### The strain along [0001] under uniaxial stress needed for a given mean nearest-neighbour distance of TiSiC2 (P6_3mc)

The aim is to find the strain along [0001] under uniaxial stress that brings the mean nearest-neighbour distance of TiSiC2 (P6_3mc) to 1.9218 Å, to within 0.0006 Å. Each run is a calculation with PBEsol in GPAW. Calculations are available only at -1.6, -0.8, 0, +0.8 and +1.6 %.

The calculation at -0.8 %, the first in the series, gives 1.9128 Å. So far the value is too low. It is known that stretching a crystal usually moves its atoms apart, and this points to +0.8 % as the next setting. The calculation there gives 1.9187 Å. The last two runs, joined by a straight line, point to about +1.64 %. The nearest setting on offer is +1.6 %. It gives 1.9220 Å. This meets the target of 1.9218 Å within the tolerance, which ends the search.